Using r2SCAN+rVV10 in VASP, we searched for the biaxial strain in the (0001) plane at which the volume per atom of SiTe2 (CdI2 type) came to 28.791 Å³, within 0.060 Å³. Runs were possible only at the settings -1.2, 0, +1.2 and +2.4 %, so the calculations were limited to these values.

The first run, at 0 %, gave 28.077 Å³. At this point the value was too low. From physics, stretching a crystal usually gives it more volume. Following this, +1.2 % was run next and gave 28.490 Å³. From a straight line through the two most recent runs, the target lay at about +2.1 %. The next run was made at +2.4 %, the nearest available setting, and gave 28.790 Å³. Since this lay within the tolerance, no further runs were needed, and three runs had been made in total.

The table below gives every run that was made, in the order in which it was done.

| strain (%) | volume per atom (Å³) |
|---|---|
| 0 | 28.077 |
| 1.2 | 28.490 |
| 2.4 | 28.790 |